# Searching among crystals that contain titanium for a chosen longitudinal speed of sound

There are 9 crystals that contain titanium to choose from, and the target is a longitudinal speed of sound of 7.447 km/s, within 0.100 km/s. Each candidate gets its own r2SCAN calculation in the unnamed code. The table below lists the volume per atom of each candidate, taken from earlier calculations.

| candidate | structure | volume per atom (Å³) |
|---|---|---|
| Ti3Ag | Cu3Au type | 17.0 |
| TiTaCu2 | Pmmm | 14.4 |
| TiAlRu2 | Heusler | 13.9 |
| ZrTiPb2O6 | R3m | 13.5 |
| HfTiO4 | I4_1md | 11.5 |
| TiIr3 | I4/mmm | 14.4 |
| TiAl2Mo3C2 | P3m1 | 13.3 |
| TiNb2GeC4 | P3m1 | 13.4 |
| TiAlAg2 | P4/mmm | 16.6 |

Among crystals that contain titanium, a larger volume per atom has mostly gone together with a lower longitudinal speed of sound in earlier results, and that pattern guides the search. Starting with TiNb2GeC4, the calculation gives 6.947 km/s. Since the value is below the target, TiAl2Mo3C2 follows, its volume per atom of 13.3 Å³ being smaller. It returns 7.462 km/s. This is the crystal the search was looking for, found after two runs.